## Selecting one of the films that contain germanium by its work function

The task: find, among 12 films that contain germanium, one with a work function of 4.64 eV, to within 0.05 eV. Each candidate is calculated separately with PBEsol in Quantum ESPRESSO. We already know the mean nearest-neighbour distance of every candidate from earlier calculations. Here they are.

| candidate | crystal structure | film | mean nearest-neighbour distance (Å) |
|---|---|---|---|
| TiPtGe2(100) | Pmn2_1 | 5.5 Å | 2.540 |
| Si4Ge2SnC3(100) | I-4m2 | 5.2 Å | 1.982 |
| MoGe2(001) | – | 8 Å, Ge at the surface | 2.644 |
| Hf3Ge2(100) | P4/mbm | 7.1 Å | 2.682 |
| LaNi2SiGe(110) | I4mm | 4.1 Å | 2.370 |
| Ge5Te2O8(100) | – | 11 Å, Te at the surface | 2.027 |
| PtIrSiGe(100) | Pmn2_1 | 5.4 Å | 2.384 |
| PdPtSiGe(100) | Pmn2_1 | 7.1 Å | 2.399 |
| NiPtGe2(010) | Pmc2_1 | 11.9 Å | 2.389 |
| Si2GeC(010) | Cm | 5.1 Å | 1.991 |
| CrAl2FeGe2(001) | P-4m2 | 11.5 Å | 2.516 |
| MnNi2Ge(110) | Heusler | 8.1 Å | 2.434 |

For films that contain germanium, a larger mean nearest-neighbour distance mostly means a smaller work function. We use this to choose the next candidate.

The first candidate is Si4Ge2SnC3(100). Its work function comes out at 4.86 eV. Since the result is too high, we choose a crystal with a larger mean nearest-neighbour distance. This is Ge5Te2O8(100), at 2.027 Å. Its result is 5.45 eV. This is further from the target, not closer. So mean nearest-neighbour distance does not explain everything. The search continues after Ge5Te2O8(100). Since the result is too high, we choose a crystal with a larger mean nearest-neighbour distance. This is MnNi2Ge(110), at 2.434 Å. Its result is 4.65 eV. This crystal meets the target of 4.64 eV. The search ends after three runs.